This section searches 8 crystals that contain yttrium for one with an effective hole mass of 0.60 mₑ, to within 0.03 mₑ. Candidates are calculated one at a time with PBE in FLEUR. Structural relaxation had been carried out with r2SCAN before the properties were calculated. Earlier calculations provide the band gap of each candidate, and the table below summarises them.

```
candidate,structure,band gap (eV)
YSc2AlN4,Pmm2,0.4
Y3BiSe2O4,Amm2,1.7
YTlS2,R-3m,1.5
YScIn2N4,Cm,1.2
YScAl2N4,P4/mmm,0.4
LaYO3,R-3c,4.3
YScAl2N4,Pmmm,0.8
YNbO4,P-4m2,1.7
```

Earlier results suggest a useful rule for crystals that contain yttrium: where the band gap is larger, the effective hole mass is mostly larger as well. The search followed this rule in choosing candidates.

The search begins with LaYO3, for which the calculation gives 0.96 mₑ.

Since the result lies above the target, the next candidate should have a smaller band gap. This is Y3BiSe2O4, with 1.7 eV, and its calculation gives 0.62 mₑ.

This crystal therefore meets the target of 0.60 mₑ, and no further candidates need to be examined.